Which of 11 crystals of three elements has a longitudinal speed of sound of 5.3 km/s, within 0.2 km/s? The longitudinal speed of sound is calculated with PET-MAD-S 1.6 in UPET, one candidate at a time. The table lists the volume per atom for each candidate, taken from earlier calculations.

| candidate | structure | volume per atom (Å³) |
|---|---|---|
| Ti2Al3C4 | P6_3/mmc | 10.781 |
| Y3TlP4 | Pm-3m | 23.267 |
| MoSi2C3 | P3m1 | 11.122 |
| Al6PN5 | P3m1 | 11.676 |
| InBSb2 | P3m1 | 25.537 |
| V2W3N5 | P-6m2 | 9.540 |
| Zr4Nb3N7 | C2/m | 11.644 |
| Ir3Te5Se | Cm | 23.568 |
| In3SbAs2 | I-4m2 | 30.482 |
| ZrWS4 | Pc | 19.113 |
| CdPbAs2 | P-4m2 | 29.914 |

For crystals of three elements, earlier results show volume per atom and longitudinal speed of sound mostly moving in opposite directions. A larger volume per atom therefore points to a lower longitudinal speed of sound. The search starts with Y3TlP4, which gives 5.0 km/s. Since the result lies below the target, ZrWS4 comes next, with a smaller volume per atom of 19.113 Å³. Its value is 5.2 km/s. That matches the target of 5.3 km/s, so this is the crystal sought. The search ends after two runs.